Searching crystals that contain zinc for a given mean nearest-neighbour distance

Among 17 crystals that contain zinc, one with a mean nearest-neighbour distance of 2.7872 Å is sought, within 0.0400 Å. The mean nearest-neighbour distance comes from SevenNet-0 runs in SevenNet 0.13.0, one candidate after the other. Each candidate's mean atomic mass, known beforehand, is given below.

<table>
<tr><th>candidate</th><th>structure</th><th>mean atomic mass (u)</th></tr>
<tr><td>Mg2Zn3CdO6</td><td>C2</td><td>37.76</td></tr>
<tr><td>Mg4ZnCdO6</td><td>P-3m1</td><td>30.92</td></tr>
<tr><td>ZnInNiAs</td><td>P3m1</td><td>78.45</td></tr>
<tr><td>ZnSnP2</td><td>I-42d</td><td>61.51</td></tr>
<tr><td>Mg6ZnSn</td><td>P4/mmm</td><td>41.24</td></tr>
<tr><td>ZnCdO2</td><td>Cm</td><td>52.45</td></tr>
<tr><td>ZnPdO2</td><td>Pmna</td><td>50.95</td></tr>
<tr><td>CsKZnS2O6</td><td>R3m</td><td>36.14</td></tr>
<tr><td>MgZn2O3</td><td>C222</td><td>33.84</td></tr>
<tr><td>Zn4Te3Se</td><td>Pm-3m</td><td>90.41</td></tr>
<tr><td>MgZn2Cd2O5</td><td>Cm</td><td>45.99</td></tr>
<tr><td>SrZnO2</td><td>Pnma</td><td>46.25</td></tr>
<tr><td>Ba3ZnP2S</td><td>P4/mmm</td><td>81.63</td></tr>
<tr><td>ZnSiO3</td><td>R32</td><td>28.29</td></tr>
<tr><td>Zn3Cd6HgTe8Se2</td><td>C2</td><td>112.50</td></tr>
<tr><td>Zn3CdS4</td><td>P3m1</td><td>54.60</td></tr>
<tr><td>SmZnSi</td><td>P4/nmm</td><td>81.28</td></tr>
</table>

Earlier results for crystals that contain zinc show that those with a higher mean atomic mass mostly have a larger mean nearest-neighbour distance. This guides the choice of candidate. The search starts with CsKZnS2O6, which gives 1.8744 Å. Too low. Next comes Zn4Te3Se, with a higher mean atomic mass of 90.41 u. Result: 2.8356 Å. Linear estimate: a mean atomic mass of about 87.68 u. Nearest remaining candidate: Ba3ZnP2S, at 81.63 u. Result: 2.7952 Å. The result lies within the tolerance, so this is the crystal being sought.